Which biaxial strain in the (0001) plane gives SnPbTeS (R3m) the volume per atom I wanted

To find the biaxial strain in the (0001) plane that brings the volume per atom of SnPbTeS (R3m) to 26.919 Å³ (within 0.020 Å³), I ran a series of LDA calculations in CP2K 2026.2. For this I'm restricted to runs at -1.5, -1, -0.5 and 0 %.

I started at 0 % and got 27.312 Å³. The result so far is too high, and stretching a crystal usually gives it more volume. That points to -0.5 %, and the run there gave 27.174 Å³. The straight line through the last two results hits the target around -1.42 %. The closest setting is -1.5 %, and that gives 26.910 Å³. Since this is within the tolerance, I ended the search here.